# Target isotopically pure lattice thermal conductivity at 300 K of Si (diamond): search over share of Si replaced by C

Sought: the share of Si replaced by C that gives Si (diamond) an isotopically pure lattice thermal conductivity at 300 K of 284 W/(m K), within 10 W/(m K). All runs were made with PBEsol in GPAW. No settings other than 0, 62.5, 87.5 and 100 % were considered in the calculations.

The search is started at 0 %, where 134 W/(m K) is obtained. A value that was too low was obtained in the first run, which used one of the two extreme settings. The remaining candidates all lay on one side, and 62.5 % was taken next. The result was 258 W/(m K). A straight line through the last two runs reaches the target at about 76 %. The nearest available setting is 87.5 %, which gives 309 W/(m K). No setting met the tolerance. The target 284 W/(m K) lies between the results for the neighbouring settings 62.5 % and 87.5 %, but neither result falls within the tolerance. The closest result, 309 W/(m K), was obtained with 87.5 %. A linear interpolation between the two results reaches the target at about 75 %.